The question addressed was which of 10 crystals of space group P6_3/mmc that contain lithium would have an elastic constant C12 of 11.1 GPa with a tolerance of 2.0 GPa. Calculations with PBEsol in the unnamed plane-wave code were performed on one candidate at a time.

The following table records the mean nearest-neighbour distance of the candidates, taken from calculations made earlier.

```
candidate,mean nearest-neighbour distance (Å)
LiNbBr3,2.498
LiNbF3,1.871
LiTaO2,2.109
NaLiS2,2.465
LiTaF3,1.874
LiNbCl3,2.344
LiLaSi,2.808
Li2AuP,2.500
LiYO2,1.898
CaLi2,3.229
```

Earlier work on crystals of space group P6_3/mmc that contain lithium had shown a general tendency for a larger mean nearest-neighbour distance to accompany a lower elastic constant C12, and the search followed this tendency.

The first calculation, for NaLiS2, yielded 42.9 GPa.

To lower the result, a candidate with a larger mean nearest-neighbour distance was selected, namely LiLaSi (2.808 Å). It gave 27.8 GPa.

A straight line through the last two results put the target at a mean nearest-neighbour distance of about 3.187 Å. Of the candidates left, CaLi2 came nearest, at 3.229 Å, and it gave 11.6 GPa.

This crystal satisfied the requirement of 11.1 GPa, and the search closed after three runs.